At what pressure does the volume per atom of Ba4Zr3TiO12 (P4/mmm) reach 13.71 Å³, within 0.03 Å³? To be settled by PET-MAD-S 1.6 calculations in UPET 0.3.1. The available settings are 0, 2, 4, 6 and 8 GPa. No runs are possible between or beyond them.

Began at 0 GPa and got 14.34 Å³.

As the value is too high and pressure lowers the volume per atom, the search moves to 4 GPa. This gives 13.99 Å³.

The last two runs, joined by a straight line, meet the target at roughly 7.2 GPa. Using 8 GPa, the nearest available, gives 13.69 Å³.

That meets the target of 13.71 Å³ within tolerance. No further runs needed.